We look for the pressure that brings the minimum direct gap of Si2N2O (Cmc2_1) to 7.5 eV, allowing a deviation of 0.1 eV. Each run uses HSE06@PBE in GPAW 26.7.0. The geometry of each crystal was taken from a previous relaxation with PBE. Keep in mind that the crystal can be computed at 0, 5, 10 and 15 GPa only.

Starting at 10 GPa, we obtain 7.2 eV.

The value is below the target. With only one run, the direction is not yet known, so we try 15 GPa as well and obtain 7.5 eV.

This meets the target of 7.5 eV within the tolerance, and the search ends.